Calculations with r2SCAN+rVV10 in VASP are used to answer one question: at which biaxial strain in the (001) plane does Ge2Sn2Se3S (Pm) reach a mean nearest-neighbour distance of 2.5770 Å, within 0.0006 Å? Not every setting can be computed. The runs are limited to -3, -2, -1 and 0 %.

Our first run is at 0 %. It yields 2.5807 Å.

Here the result is too high. Since stretching a crystal usually moves its atoms apart, we can tell where to look rather than guess. The next run uses -2 %, and it yields 2.5734 Å.

Following the straight line through the last two runs leads to about -1.0 %. So the next run is at -1 %, which yields 2.5774 Å.

The result lies within the tolerance, so no further runs are needed.